The aim is to find the biaxial strain in the (001) plane that gives MgZn2O3 (C2/m) a strain normal to the plane of -0.47 %, within 0.09 %. This is worked out with a series of calculations using rigid-ion Morse in LAMMPS. The choice is limited to the settings that can actually be calculated, namely -1.5, -0.75, +0.75 and +1.5 %.

The search opens at -1.5 %, with a result of 0.93 %.

The value so far is too high. Since a crystal that is stretched in a plane usually gets thinner across it, the next setting to try is +0.75 %, which gives -0.46 %.

This meets the target of -0.47 % within the tolerance, so no further runs are needed. In all, the search took two runs.